At which pressure does the mean nearest-neighbour distance of Al2Co (Cmmm) reach 2.4342 Å, within 0.0040 Å? We answer this with r2SCAN calculations in VASP. Runs can be carried out at 0, 5, 10 and 15 GPa but not in between or beyond these settings.

Our first run is at 5 GPa and gives 2.4462 Å. It is well established that pressure usually brings the atoms closer together. With the current value too high, the sensible next choice is 15 GPa, and it yields 2.4081 Å. From a linear estimate based on the last two runs, the target lies at about 8.1 GPa. Running at 10 GPa, the nearest available setting, yields 2.4262 Å. No available setting works here. The neighbouring settings 5 GPa and 10 GPa bracket the target of 2.4342 Å, yet both miss it by more than the tolerance. The closest result comes from 10 GPa, at 2.4262 Å. Drawing a straight line between the two results puts the target at roughly 8.0 GPa.